At which pressure does the band gap of MgZnO2 (P3m1) reach 1.87 eV? A deviation of 0.01 eV is allowed. The runs use AM05 in Elk. These calculations used fixed structures. They had been relaxed earlier with PBE. The settings at which a calculation may be performed are restricted to 0, 5, 10 and 15 GPa.

The first run is at 0 GPa. It gives 1.77 eV.

The first value was too low. It came from a setting at the end of the range. Every other setting lies on the same side. We try 10 GPa and get 1.95 eV.

A linear estimate from the last two runs points to about 5.6 GPa. The run at 5 GPa is the nearest possible. Its value is 1.87 eV.

This result is within the tolerance. In total the search used three runs.